## Finding the share of S replaced by Te that gives SiS2 (Ibam) a chosen density

For SiS2 (Ibam), what share of S replaced by Te gives a density of 4.7 g/cm³ within 0.1 g/cm³? Calculations with rev-vdW-DF2, done in VASP 6.6.1, will tell us. Runs were not possible at arbitrary settings. We could use 0, 12.5, 50, 75 and 100 % and no others.

A first run at 50 % returns 3.5 g/cm³. The value is too low so far. Since one result says nothing about the direction, we try a second setting, 12.5 %, and obtain 2.5 g/cm³. Drawing a straight line through the last two results, we expect the target near 95 %. We take the closest setting we can, 100 %, and get 4.7 g/cm³. The value is within the tolerance, which completes the search after three runs.

For reference, all of these runs are collected in the following table, in the order they were carried out.

| share replaced (%) | density (g/cm³) |
|---|---|
| 50 | 3.5 |
| 12.5 | 2.5 |
| 100 | 4.7 |